This search covers 13 crystals of three elements. The target volume per atom is 16.67 Å³, within 0.90 Å³. Candidates are calculated one after the other with TPSS in VASP.

For every candidate, the mean atomic mass is known in advance. It is listed below.

| candidate | mean atomic mass (u) |
|---|---|
| TiSiO4 (Cmmm) | 23.3 |
| CrMoN2 (P-3m1) | 44.0 |
| KYO2 (R-3m) | 40.0 |
| Ge3SnPb2 (I-4m2) | 125.2 |
| AlGaO3 (C2/m) | 28.9 |
| Cd4HgS5 (I-4m2) | 81.1 |
| Zn3CdS4 (P-43m) | 54.6 |
| In2TeS2 (I4_1md) | 84.3 |
| Sc5GaN6 (P4/mmm) | 31.5 |
| Zr3HfO8 (I-42m) | 48.3 |
| Al3P2N (Imm2) | 26.2 |
| ZrTi3O8 (Immm) | 30.2 |
| Ni2SeS (R-3m) | 57.1 |

Earlier results for crystals of three elements show a trend. Those with a higher mean atomic mass mostly have a larger volume per atom. This guides the choice of candidates. The first candidate, Zn3CdS4, gives 21.38 Å³. Above the target. Next candidate: KYO2, with a lower mean atomic mass of 40.0 u. Result: 16.26 Å³. This is the crystal we were looking for. No further candidate is needed.